### Target mean nearest-neighbour distance of MgGeN2 (R3m): search over biaxial strain in the (0001) plane

For MgGeN2 (R3m), the biaxial strain in the (0001) plane is to be found at which the mean nearest-neighbour distance equals 1.876 Å to within 0.002 Å. The question is answered by calculations with LAK, using VASP. No settings other than -2, -1, 0, +1 and +2 % were considered in the calculations.

A first run is made at +1 %. It gives 1.892 Å. The next run used −1 %, which gave 1.875 Å. This setting was chosen on the side indicated by physics, since stretching a crystal usually moves its atoms apart and the preceding value was too high.

This value lies within the tolerance, so the search was concluded after two runs. By interpolation between the runs, a value of exactly 1.876 Å corresponds to about −0.88 %.